The question for ZrC (rock salt) is at which strain along [110] under uniaxial stress its density reaches 6.48 g/cm³, within 0.01 g/cm³. We answer it with MACE-MPA-0 calculations in MACE 0.3.16. The choice is restricted to the settings we can actually run, which are -1.5, 0, +1.5 and +3 %.

Starting point: −1.5 %, which gives 6.54 g/cm³. So far the result is too high. We know that stretching a crystal usually lowers its density, so that points to +1.5 % as the next setting. It gives 6.43 g/cm³. A straight line through the last two runs reaches the target at about +0.1 %. The nearest available setting is 0 %, which gives 6.48 g/cm³. That result is within the tolerance, which wraps up the search after three runs.